## The maximum zone-centre phonon frequency without LO shift of crystals of space group Cmm2 and a search for a target value

Which of 10 crystals of space group Cmm2 has a maximum zone-centre phonon frequency without LO shift of 814 cm⁻¹, within 30 cm⁻¹? Calculations in VASP with PBEsol answer this, one candidate after another. The mean nearest-neighbour distance of every candidate is known from earlier calculations. It is shown below.

```json
[
  {"candidate": "Ta2MoO8", "mean nearest-neighbour distance (Å)": 1.8853},
  {"candidate": "TaNbW2O8", "mean nearest-neighbour distance (Å)": 1.9948},
  {"candidate": "Hf2GeSnO8", "mean nearest-neighbour distance (Å)": 1.9781},
  {"candidate": "TaW2Mo", "mean nearest-neighbour distance (Å)": 2.7180},
  {"candidate": "V2MoO8", "mean nearest-neighbour distance (Å)": 1.7313},
  {"candidate": "Nb2MoO8", "mean nearest-neighbour distance (Å)": 1.8481},
  {"candidate": "TaWMo2", "mean nearest-neighbour distance (Å)": 2.7083},
  {"candidate": "HfSi2GeO8", "mean nearest-neighbour distance (Å)": 1.8211},
  {"candidate": "TiTaW2", "mean nearest-neighbour distance (Å)": 2.7174},
  {"candidate": "HfSiSn2O8", "mean nearest-neighbour distance (Å)": 1.9089}
]
```

Earlier results for crystals of space group Cmm2 help here. In them, mean nearest-neighbour distance and maximum zone-centre phonon frequency without LO shift mostly move in opposite directions. The choice of candidate follows from this.

1. The first candidate is TaW2Mo. Its maximum zone-centre phonon frequency without LO shift comes out at 236 cm⁻¹.
2. The value is too low. We therefore choose a crystal with a smaller mean nearest-neighbour distance. That crystal is Hf2GeSnO8, with 1.9781 Å. It gives 789 cm⁻¹.

The result lies within the tolerance. So this is the crystal sought.